The question is which of 8 films with (100) faces has an ionisation energy of 7.70 eV, within 0.10 eV. We calculate the ionisation energy one candidate at a time, with optB88-vdW in CP2K 2026.2. From earlier calculations we already know the mean nearest-neighbour distance of every candidate. They are collected here.

| candidate | crystal structure | film | mean nearest-neighbour distance (Å) |
|---|---|---|---|
| SrS3(100) | Aea2 | 10.1 Å | 2.3338 |
| ZrO2(100) | P4_2/nmc | 3.6 Å | 2.0044 |
| RbAuI3(100) | C2/m | 11.7 Å | 2.9039 |
| TiO2(100) | I4_1/amd | 3.8 Å | 1.8455 |
| HfSnO4(100) | Cmmm | 13.5 Å | 2.0338 |
| HfNF(100) | Pmn2_1 | 5.0 Å | 1.9858 |
| NaBF4(100) | Cmcm | 3.4 Å | 1.5641 |
| Sc2GeTe2Se2(100) | Imm2 | 8.5 Å | 2.6872 |

Among films with (100) faces, a larger mean nearest-neighbour distance has mostly gone with a lower ionisation energy in earlier results. We use this to decide which candidate to try.

For SrS3(100), the first candidate, the ionisation energy is 4.73 eV. We are below the target, so we move to a smaller mean nearest-neighbour distance and take NaBF4(100) (1.5641 Å). The result is 9.44 eV. A straight line through the last two results puts the target at a mean nearest-neighbour distance of about 1.8484 Å. Of the remaining candidates, TiO2(100) comes nearest (1.8455 Å), and it gives 7.73 eV. That matches the target of 7.70 eV, so this crystal is the one sought.